### Selection among crystals that contain copper by volume per atom

The search covers 17 crystals that contain copper. Its aim is a volume per atom of 12.625 Å³, within 0.600 Å³. Each step is one calculation with r2SCAN in VASP 6.6.1.

The candidates and their known mean atomic masses are listed below.

| candidate | mean atomic mass (u) |
|---|---|
| CdCu2SnSe2S2 (Fmm2) | 72.53 |
| YTi2CuO6 (Pmn2_1) | 34.42 |
| ZnCuAgSnSe4 (C2) | 83.92 |
| Cd2Cu2Ag2GeSnSe8 (C2) | 86.92 |
| V3Cu (Cu3Au type) | 54.09 |
| AlCuO2 (P6_3/mmc) | 30.63 |
| Cu5Cl4F (I4/mmm) | 47.85 |
| GaCuSe2 (I-42d) | 72.80 |
| CuAsF4 (R-3m) | 35.74 |
| Cu3AsSe3 (R3c) | 71.78 |
| Mg2InCuSe4 (Cm) | 67.86 |
| In4Cu2AsPSe4 (C222) | 84.01 |
| CuBiSe2 (R-3m) | 107.62 |
| CuRh2Sn (Heusler) | 97.02 |
| Mg3CdCu8 (P-4m2) | 57.81 |
| MgCu7O8 (Cm) | 37.32 |
| Mg3Cu3Sb4 (P-43m) | 75.06 |

This search draws on earlier results for crystals that contain copper. In those, the volume per atom was mostly larger when the mean atomic mass was higher. The next candidate is chosen accordingly.

The search starts with MgCu7O8. The result is 11.262 Å³.

The value is too low. The search moves to a higher mean atomic mass. For V3Cu, with 54.09 u, the result is 12.918 Å³.

This is the crystal sought. The search stops after two runs.